The question here is the strain along [010] under uniaxial stress at which Ta2WC3 (C2/m) attains a uniaxial stress of 10.93 GPa, within 1.00 GPa, and it is answered by calculations with PBEsol in the unnamed plane-wave code. Runs could be performed at -2.4, -1.2, +1.2 and +2.4 % and at no other settings.

The first run, at -2.4 %, gives -11.37 GPa. The value so far was too low. Since more stretching needs more tensile stress, the next run moved to -1.2 %, which gave -5.48 GPa. The last two runs, joined by a straight line, point to about +2.1 %. The closest available setting, +2.4 %, gives 11.05 GPa. That result is within the tolerance, and no further runs were needed.

All of the runs just described appear in the table below, arranged in the order they were performed.

| strain (%) | uniaxial stress (GPa) |
|---|---|
| -2.4 | -11.37 |
| -1.2 | -5.48 |
| 2.4 | 11.05 |